## Searching among crystals of space group Cm for a wanted effective hole mass

I tried to identify which of 11 crystals of space group Cm has an effective hole mass matching 0.66 mₑ within 0.04 mₑ. For this I ran PBE+D3(BJ) calculations in VASP 6.6.1, one candidate at a time. I started from earlier calculations of the minimum direct gap, which I collected for all candidates in this table:

| candidate | minimum direct gap (eV) |
|---|---|
| W2Mo2Te3S5 | 1.2 |
| Ga5InSe4S2 | 0.9 |
| Ga6TeSe2S3 | 1.0 |
| In3SbSe4S2 | 0.7 |
| Zr2HfSnS8 | 0.8 |
| Sc4Bi2Te8Se | 0.5 |
| ZnSn5O6 | 1.3 |
| GaIn3S4 | 0.8 |
| ZrHf3Se2S6 | 0.4 |
| Mo3Te2Se3S | 1.2 |
| Ga4As3P | 0.7 |

Among crystals of space group Cm, a larger minimum direct gap mostly goes with a larger effective hole mass, according to earlier results. This helped me decide which candidate to try. My first calculation was for ZnSn5O6, with a result of 0.74 mₑ. The value was too high. I therefore picked W2Mo2Te3S5, with a smaller minimum direct gap of 1.2 eV, and got 1.21 mₑ. With W2Mo2Te3S5, the search moved away from the target instead of closer, so the minimum direct gap is not all that counts. I still went on with the search. Since the result was above the target, I moved to a smaller minimum direct gap and tried Zr2HfSnS8 (0.8 eV), which gave 0.64 mₑ. That meets the target of 0.66 mₑ within the tolerance, so this is the crystal I wanted, found after three runs.